## Tuning the pressure of BN (wurtzite) by isotropic strain

The question addressed here is what isotropic strain gives BN (wurtzite) a pressure of -7 GPa, allowing a deviation of 1 GPa. It is answered by calculations with LDA in the unnamed plane-wave code. Runs can be carried out at +0.6, +1.2, +1.8, +2.4 and +3 % and at no other settings.

The first run, at +3 %, gives -30 GPa.
The result up to this point is too low. Given that compressing the lattice raises the pressure, the setting +1.8 % is taken next, and it gives -20 GPa.
A linear estimate from the last two results places the target near +0.24 %, so the next run is made at +0.6 %, yielding -7 GPa.
This value meets the target within the tolerance, and the search is therefore complete.